Among 10 crystals that contain lithium, we look for one whose elastic constant C11 comes to 48.91 GPa within 8.00 GPa, calculating the elastic constant C11 with PBE in the unnamed code for one candidate after another. The table below gives the mean nearest-neighbour distance of every candidate, taken from earlier calculations.

| candidate | structure | mean nearest-neighbour distance (Å) |
|---|---|---|
| Na3LiI4 | R-3m | 3.1836 |
| Sr3LiNbO6 | R-3c | 2.1674 |
| LiRh2Si2 | P4/mbm | 2.5063 |
| Li2CdSiSe4 | I-4 | 2.4207 |
| LiZn2Ru | Heusler | 2.6068 |
| Li2Mn3CdO8 | R-3m | 1.9197 |
| LiZnC12 | P6/mmm | 1.7003 |
| LiAg | CsCl type | 2.7521 |
| Li2TaNbO6 | P4/m | 2.0648 |
| Li2TaNbO6 | R3 | 1.9586 |

Earlier results for crystals that contain lithium show that those with a larger mean nearest-neighbour distance mostly have a lower elastic constant C11. This guides the choice among the candidates. Taking Li2Mn3CdO8 as the first candidate, we obtain an elastic constant C11 of 222.82 GPa. Since the result exceeds the target, we turn to a larger mean nearest-neighbour distance and take Li2CdSiSe4, with 2.4207 Å, which gives 46.39 GPa. The value lies within the tolerance, so this is the crystal the search was meant to find.